### Finding a given minimum direct gap among crystals that contain silicon

Search among 14 crystals that contain silicon for a minimum direct gap of 6.529 eV (tolerance 0.100 eV). Each candidate run separately, PBEsol in CP2K. Structures relaxed beforehand with r2SCAN. Table of candidates with mean atomic mass, known in advance:

```
candidate	mean atomic mass (u)
ZrSiPb2O6 (Amm2)	63
ZnSiO3 (R-3)	28
SiGeO4 (P2_1/c)	27
TiSiGe2O8 (Cmmm)	29
SiO2 (rutile)	20
ZrSiGe2O6 (Amm2)	36
MgSi2SnO6 (C2/c)	30
ZnSi2SnO6 (C2/c)	34
SiGeO4 (P321)	27
Si7SnC8 (P3m1)	26
SiO2 (P6_222)	20
Hf3Si3N8 (C2)	52
SiGe3O8 (P2/m)	31
SiGeO4 (P-6m2)	27
```

The choice of candidates relies on earlier results for crystals that contain silicon, in which a higher mean atomic mass has mostly come with a smaller minimum direct gap.

MgSi2SnO6 first. Result 3.194 eV.

To bring the result up, SiO2 (P6_222) is calculated next, with a lower mean atomic mass of 20 u. It gives 6.529 eV.

This is the crystal sought. Search closed.